# Finding the pressure that gives AlGa3P4 (R3m) a chosen density

Here we search for one setting. What pressure brings the density of AlGa3P4 (R3m) to 3.771 g/cm³? We accept any result within 0.010 g/cm³. The runs use VASP 6.6.1 with PBE. Our choice is limited to 0, 1.5, 3, 4.5 and 6 GPa. Any other setting is outside what we can compute.

We start at 0 GPa. The result is 3.584 g/cm³. So far the value is too low. Since pressure raises the density, the search moves to 1.5 GPa. That run gives 3.651 g/cm³. Fit a straight line to the last two points. The target falls at roughly 4.2 GPa. So we run at 4.5 GPa, the nearest setting. We get 3.773 g/cm³. This is close enough. At 4.5 GPa we get 3.773 g/cm³, which meets the target. We needed three runs.